To identify which of 12 crystals that contain oxygen had an electronic permittivity of 4.990 within 0.200, the candidates were calculated individually with PBEsol in VASP 6.6.1. The following table records the band gap of the candidates, taken from calculations made earlier.

| candidate | band gap (eV) |
|---|---|
| Cs3TaO8 (I-42m) | 3.2 |
| Ba2LaPO6 (Fm-3m) | 4.1 |
| HfSnPb2O6 (I4mm) | 2.4 |
| Li3VO4 (Pmn2_1) | 4.0 |
| Al6WO12 (R-3) | 3.1 |
| Sr2CaMoO6 (I4/m) | 2.3 |
| K2TaPO6 (Fm-3m) | 2.8 |
| SrTi2PbO6 (Fm-3m) | 1.9 |
| BaLi2MgP2O8 (P-3m1) | 5.0 |
| SnTeO4 (Cmmm) | 0.6 |
| Ba2TiPbO6 (P4mm) | 1.1 |
| Lu2InSbO6 (R3) | 2.2 |

For crystals that contain oxygen, previous results indicated that the band gap and the electronic permittivity mostly moved in opposite directions, those with a larger band gap having a lower electronic permittivity. This informed the selection.

For BaLi2MgP2O8, the first candidate, the calculated electronic permittivity was 2.896. To raise the result, a candidate with a smaller band gap was selected, namely Cs3TaO8 (3.2 eV). It gave 2.982. The value lay below the target, so the search moved to a smaller band gap. For SrTi2PbO6, with 1.9 eV, the calculation gave 7.492. By a linear estimate from the two latest results, the target corresponds to a band gap of about 2.6 eV. The closest remaining candidate, K2TaPO6 at 2.8 eV, yielded 4.911. This crystal satisfied the requirement of 4.990, and the search closed after four runs.